## Which of the films that contain oxygen has the required electron affinity

Which of 15 films that contain oxygen has an electron affinity of 2.991 eV, within 0.100 eV? To answer this, we calculate the electron affinity of one candidate after another with LDA in GPAW. It should be mentioned that the crystal structures had been relaxed with PBEsol before these values were calculated. The band gap of each candidate is known from earlier calculations and is listed in the following table.

\begin{tabular}{lrrr}
\hline
candidate & crystal structure & film & band gap (eV) \\
\hline
Ti3Ta2O10(001) & – & 7 Å, Ta at the surface & 0.178 \\
LiGaO2(100) & Pna2\_1 & 10.8 Å & 1.916 \\
K3S2Cl3O7(010) & – & 8 Å, S at the surface & 3.306 \\
Zr2Hf3O10(100) & – & 9 Å, Zr at the surface & 2.869 \\
In4Te3O3(010) & Cm & 4.2 Å & 1.490 \\
ZrTiPb2O6(010) & Amm2 & 12.0 Å & 2.301 \\
MgO(10-10) & – & 14 Å, Mg at the surface & 2.775 \\
BaTa2O6(100) & Pbam & 9.1 Å & 2.692 \\
GaInO3(100) & C2/m & 6.4 Å & 1.909 \\
K3Se2Cl3O7(010) & – & 8 Å, Se at the surface & 2.316 \\
Zr4HfO10(100) & I4/m & 8.0 Å & 0.786 \\
AgBiO2(010) & C2/m & 3.5 Å & 1.850 \\
CaMgO4(001) & P2\_1/c & 10.3 Å & 3.039 \\
K2HgO2(110) & I4/mmm & 8.3 Å & 2.200 \\
GaHO2(010) & Pnma & 4.5 Å & 2.651 \\
\hline
\end{tabular}

Earlier results for films that contain oxygen show that those with a larger band gap mostly have a smaller electron affinity. This guides the choice of the next candidate.

The first candidate is BaTa2O6(100). Its electron affinity comes out as 3.459 eV. As the result is too high, we proceed to CaMgO4(001), whose band gap of 3.039 eV is larger. The calculation gives 1.853 eV. Joining the last two results by a straight line, we expect the target at a band gap of roughly 2.793 eV. Among the candidates left, MgO(10-10) (2.775 eV) is nearest, and its result is 3.019 eV. The result matches the target of 2.991 eV within the tolerance, so this is the crystal we were looking for.